Finding the share of Ag replaced by Na that gives AgBr (rock salt) a chosen band gap

At what share of Ag replaced by Na does the band gap of AgBr (rock salt) come to 0.918 eV, within 0.070 eV? I answered this with AM05 calculations in SIESTA. The crystal structures had already been relaxed with PBEsol before these calculations were done. It should be said that runs could only be carried out at 0, 50, 75 and 100 %, and no intermediate settings were considered.

The first run, at 50 %, gives 1.049 eV. The result is too high, and a second point is needed to know which way to go. At 0 % the value is 0.879 eV. The result is within the tolerance of the target, so the search finished after two runs. Interpolation between the runs places exactly 0.918 eV at about 11.5 %.